In this protocol the biaxial strain in the (10-10) plane is varied until the volume per atom of SiC (wurtzite), calculated with PBEsol in Quantum ESPRESSO 7.5, matches 10.477 Å³ within 0.020 Å³. The setup permits computations at -1, -0.5, 0, +0.5 and +1 %, and no further settings are included in the series.

At 0 %, the starting point of the search, the result is 10.340 Å³.

As the current result is too low and stretching a crystal usually gives it more volume, the search continues on the side this indicates, with +1 %. That run gives 10.515 Å³.

The results at 0 % and +1 % lie on opposite sides of the target. We therefore try +0.5 %, in between, and obtain 10.427 Å³.

The target of 10.477 Å³ is bracketed by the results for +0.5 % and +1 %, two neighbouring settings, but both remain outside the tolerance. Of the two, +1 % comes closest with 10.515 Å³. Linear interpolation suggests that the target would be met at about +0.78 %.